## Tuning the lattice parameter c of Al2PN (P-6m2) through the pressure

To find the pressure at which Al2PN (P-6m2) attains a lattice parameter c of 5.319 Å, within 0.010 Å, we performed a series of LDA calculations with SIESTA 5.4.2. Since runs are possible only at 0, 2, 4 and 6 GPa, the answer is restricted to these values.

Starting at 0 GPa, we obtain 5.440 Å.

It is known that pressure usually shortens the lattice parameters. As the current result was too high, this pointed to 4 GPa as the next setting, and the run there gave 5.220 Å.

The straight line defined by the last two results crosses the target at approximately 2.2 GPa, so the next run was made at 2 GPa, the nearest available setting. It yields 5.312 Å.

This value lies within the tolerance, so the search was complete after three runs.